# Which of the crystals of space group P-3m1 has the desired density?

Among 12 crystals of space group P-3m1, I looked for one with a density of 14.5 g/cm³ (within 0.2 g/cm³), calculating candidates one by one with HSE06 in the unnamed plane-wave code. For guidance, the table gives the known mean atomic mass of every candidate.

<table>
<tr><th>candidate</th><th>mean atomic mass (u)</th></tr>
<tr><td>Y3Mg2Zn</td><td>63</td></tr>
<tr><td>MgZn2N2</td><td>37</td></tr>
<tr><td>MgZn2P2</td><td>43</td></tr>
<tr><td>MgPb2S3</td><td>89</td></tr>
<tr><td>Al3Pd2</td><td>59</td></tr>
<tr><td>MgCdTe2</td><td>98</td></tr>
<tr><td>AlAg</td><td>67</td></tr>
<tr><td>BaSrCa2Nb2O9</td><td>42</td></tr>
<tr><td>Ba3SrNb2O9</td><td>55</td></tr>
<tr><td>VMo3N4</td><td>49</td></tr>
<tr><td>CaCu2Se2</td><td>65</td></tr>
<tr><td>Nb4W5</td><td>143</td></tr>
</table>

As a guide, earlier results for crystals of space group P-3m1 suggest that a higher mean atomic mass usually goes with a higher density, and candidates are chosen on that basis.

The calculation for AlAg, the first candidate, gives 6.6 g/cm³.

The value is too low. Moving to a higher mean atomic mass, the next candidate was Nb4W5, with 143 u, and it gave 14.4 g/cm³.

This is the crystal in question, and the search ends after two runs.